I searched for the shear strain between [100] and [001] at which the mean nearest-neighbour distance of SnO2 (P4_2/mnm) comes to 2.082 Å, with a tolerance of 0.001 Å, running PBE+SOC in the unnamed plane-wave code. The only settings I can do runs at are 0, +0.75, +1.5 and +2.25 %.

My first run was at 0 %, which gives 2.089 Å.

With the first run placed at one end of the range of settings and its result too high, all remaining candidates lie on a single side. Among them, +1.5 % comes next, and it gives 2.083 Å.

So +1.5 % does it, with 2.083 Å, close enough to 2.082 Å. It took two runs.